Finding the biaxial strain in the (0001) plane at which Ca5ZnO6 (P-6m2) reaches a target density

The task is to bring the density of Ca5ZnO6 (P-6m2) to 3.244 g/cm³, within 0.010 g/cm³, by changing the biaxial strain in the (0001) plane. Each run is an r2SCAN calculation in VASP 6.6.1. We can only run the calculation at -1.5, 0, +1.5 and +3 %. No other settings are available.

The first setting is 0 %. It gives 3.179 g/cm³. So far the result is too low. Because stretching a crystal usually lowers its density, the next setting is −1.5 %. It gives 3.250 g/cm³. This is close enough to 3.244 g/cm³. The search ends after two runs.